The goal is a band gap of 1.71 eV, within 0.30 eV. The candidates are 10 crystals that contain sodium. We calculate them one after the other with G0W0@PBE, using VASP. Before these calculations, the structures were relaxed with a different method, PBEsol.

The table below lists the known mean atomic mass of each candidate.

```
candidate,mean atomic mass (u)
Na2TaNbO6 (R3),41.6
NaS (P6_3/mmc),27.5
K3NaH4 (Pm-3m),18.0
Na2NbSbO6 (P4/mmm),35.7
NaLiAsPN4 (I-4),24.0
Na3AsSe4 (I-43m),57.5
NaTlO2 (R-3m),64.8
KNaMgF4 (I4mm),23.2
Na4ICl3 (Pm-3m),40.7
NaLi2F3 (Immm),15.6
```

Earlier results for crystals that contain sodium show a pattern. Those with a higher mean atomic mass mostly have a smaller band gap. This guides our choice. For Na2NbSbO6, the first candidate, the band gap is 2.43 eV. The result is too high. Next comes a crystal with a higher mean atomic mass. We take Na2TaNbO6 (41.6 u) and get 3.98 eV. With Na2TaNbO6, we are further from the target than before. The rule of thumb is not exact, and the mean atomic mass is not the whole story. We continue. We continue with Na3AsSe4, whose mean atomic mass is higher at 57.5 u, because the last result is too high. This yields 1.66 eV. This matches the target of 1.71 eV. The search ends here.